Out of 12 crystals that contain rhodium, the goal is one with a density of states near the Fermi level of 0.997 states/eV per atom, within 0.040 states/eV per atom. Candidates are calculated one after another with LAK in VASP. Before these calculations, the structures had been relaxed with a different method, r2SCAN.

Here are the candidates with their mean atomic mass, which is known beforehand.

```
candidate,structure,mean atomic mass (u)
CuRhAs,P-62m,80
MnRhAs,P-62m,78
Al3Rh,R-3m,46
Zr2Rh,I4/mcm,95
CoRhAs,P-62m,79
RhRu2,C2/c,102
RhIr,Pmmm,148
TiAlRh2,P4/mmm,70
RhRu9,P-6m2,101
Al6CuRh,P-6m2,41
AuRh3,Cmmm,126
RhRu3,Pmm2,102
```

Earlier results for crystals that contain rhodium show that those with a higher mean atomic mass mostly have a higher density of states near the Fermi level. That is a useful guide when choosing the next candidate.

The first candidate is CuRhAs, and its density of states near the Fermi level comes out at 0.384 states/eV per atom.

We are below the target, so I chose AuRh3, which has a higher mean atomic mass (126 u). The calculation gives 1.548 states/eV per atom.

The result is above the target, so I moved to a crystal with a lower mean atomic mass, namely Zr2Rh (95 u). That gives 1.265 states/eV per atom.

Result after three runs: no crystal found. What we computed and the rule behind the search both point to a mean atomic mass between 80 u and 95 u for the crystal we are after. Every untried candidate falls outside that range. The closest was Zr2Rh, at 1.265 states/eV per atom.